### Selecting from crystals of two elements by Sommerfeld coefficient

We look for a crystal among 12 crystals of two elements whose Sommerfeld coefficient is 1.4 mJ/(K²·mol of atoms), to within 0.1 mJ/(K²·mol of atoms). Each candidate is calculated in turn with PBEsol+DMFT, using w2dynamics. Structural relaxation had been done separately, with r2SCAN, prior to the calculations reported here. The DMFT results are for the paramagnetic state at 600 K. For each candidate, the quasiparticle mass enhancement is already known from previous calculations. The values are:

| candidate | structure | mass enhancement |
|---|---|---|
| PdPt | P4/mmm | 1.07 |
| VAl | Cmmm | 1.33 |
| TiSi | NiAs type | 1.15 |
| WMo | P4/nmm | 1.05 |
| Ta5V | Cmmm | 1.14 |
| AlMo3 | Pm-3n | 1.10 |
| VCo | CsCl type | 2.25 |
| Rh2Ir | Immm | 1.12 |
| TiC | WC type | 1.06 |
| PdSn | NiAs type | 1.02 |
| NiN | zinc blende | 1.28 |
| ScCo | CsCl type | 1.45 |

The choice of candidates is guided by earlier results for crystals of two elements, in which a larger quasiparticle mass enhancement mostly came with a larger Sommerfeld coefficient.

1. The first candidate is NiN, and its Sommerfeld coefficient comes out as 2.6 mJ/(K²·mol of atoms).
2. This is too high, so a crystal with a smaller quasiparticle mass enhancement is next: TiSi, whose quasiparticle mass enhancement is 1.15. It gives 1.6 mJ/(K²·mol of atoms).
3. A straight line through the last two results places the target at a quasiparticle mass enhancement of about 1.12. The closest remaining candidate is Rh2Ir (1.12), which gives 2.9 mJ/(K²·mol of atoms).
4. For Rh2Ir the value moved the wrong way, which shows that the quasiparticle mass enhancement is not the only factor. The search continues from here. To bring the value down, we go to a smaller quasiparticle mass enhancement. The candidate PdSn, at 1.02, gives 1.4 mJ/(K²·mol of atoms).

The search is complete after four runs, with this crystal as the result.